At what share of Se replaced by S does BiSb3Te3Se3 (Cm) reach a lattice parameter c of 19.346 Å, to within 0.020 Å? Calculations with PBE+D3(BJ) in VASP answer this. Any answer must be taken from the settings that can actually be run, which are 0, 16.7, 66.7, 83.3 and 100 %.

At 100 %, the first value obtained is 19.218 Å.

The first run used the setting at one end of the range, and its value came out too low. That leaves only the settings on one side, so 83.3 % is tried next. It gives 19.285 Å.

On a straight line through the two most recent points, the target would be met at about 68 %. The closest available setting, 66.7 %, gives 19.333 Å.

The result lies within the tolerance, which ends the search after three runs.